Among 14 crystals that contain cadmium, I searched for a transverse speed of sound of 2.28 km/s within 0.05 km/s, running SevenNet-0+D3(BJ) in SevenNet for one candidate at a time. The table lists the candidates and their mean atomic mass, which is known in advance.

```
candidate,mean atomic mass (u)
ZnCd2O3 (Imm2),56
InCdAsTe (R3m),107
In2Cd3GeO8 (Cm),55
Mg3ZnCd2Se6 (P1),70
Mn2Cd2Te3Se (Cm),100
AlInCdO4 (R3m),45
MgZnCd2O4 (P3m1),47
CdHgTeS (P3m1),118
InCdBiTe (R3m),141
CdTe (wurtzite),120
Zn2BeCdTe2Se2 (Cmm2),83
MgCdHg2Te4 (Pc),131
Mg2Zn3Cd2Se7 (R3m),73
ZnBe2Cd3S6 (P1),51
```

For crystals that contain cadmium, previous results show a trend: higher mean atomic mass, mostly lower transverse speed of sound. The choice of candidates follows it. Zn2BeCdTe2Se2 first: 1.70 km/s. Below target, so the next candidate has a lower mean atomic mass: AlInCdO4 at 45 u. It gives 2.29 km/s. That is close enough to 2.28 km/s to be within the tolerance, so this crystal is the one sought.